Tuning the c-axis product of resistivity and mean free path of LaCu2 (P6/mmm) through the strain along [0001] under uniaxial stress

Which strain along [0001] under uniaxial stress gives LaCu2 (P6/mmm) a c-axis product of resistivity and mean free path of 16.303 ×10⁻¹⁶ Ω m²? We accept any result within 0.040 ×10⁻¹⁶ Ω m². To find out, we run PBEsol calculations in VASP 6.6.1. Keep in mind that only a few settings are available. They are 0, +0.8, +1.6 and +2.4 %.

The first run is at 0 %. It gives 15.410 ×10⁻¹⁶ Ω m². A result that is too low at the outermost setting leaves only one direction open. The subsequent run therefore used +1.6 %, for which the value was 15.655 ×10⁻¹⁶ Ω m². The direction was correct, but the step was too small. So we try +2.4 %. The result is 16.279 ×10⁻¹⁶ Ω m². This is within the tolerance. So the search stops here.